## Finding the share of S replaced by Te at which InBiS3 (R3m) reaches a target lattice parameter c

This search varies the share of S replaced by Te for InBiS3 (R3m) until its lattice parameter c comes within 0.020 Å of 9.917 Å. Each run uses rVV10 in Quantum ESPRESSO. Runs are possible only at 0, 33.3, 50, 83.3 and 100 %.

The first run, at 33.3 %, gives 9.872 Å. The result falls short of the target. With one run the direction is unknown, so the next run uses 83.3 %, which gives 10.348 Å. Since the results at 33.3 % and 83.3 % bracket the target, we try 50 % in between and get 9.916 Å. The value falls within the tolerance. No further run is needed.